This search looks for a crystal with a band gap of 3.84 eV, within 0.10 eV, among 11 crystals that contain strontium. Each candidate is calculated separately with r2SCAN as implemented in GPAW 26.7.0.

For each candidate, the mean atomic mass is known in advance. The values are as follows.

| candidate | mean atomic mass (u) |
|---|---|
| SrPdTe (I4_1md) | 107 |
| Sr2AlGaSi2H2 (Pm) | 41 |
| SrTiSnPbO6 (F-43m) | 56 |
| SrSi6N8 (Imm2) | 25 |
| NaSr2SiCl (P4mm) | 52 |
| SrCaTiSnO6 (Pmmm) | 39 |
| Ba2SrCaZr4O12 (I4/mmm) | 48 |
| Sr2Pd3Pt (R-3m) | 115 |
| Sr3HfSn2S9 (Cmmm) | 64 |
| SrMgTe2 (P4/mmm) | 92 |
| SrMnSbF (P4/nmm) | 71 |

Within crystals that contain strontium, earlier results associate a higher mean atomic mass mostly with a smaller band gap, which guides the choice. The first candidate is SrTiSnPbO6, with a calculated band gap of 3.45 eV. As the result lies below the target, Ba2SrCaZr4O12 is chosen next for its lower mean atomic mass of 48 u. It yields 3.80 eV. This lies within the tolerance, which identifies this crystal as the one sought.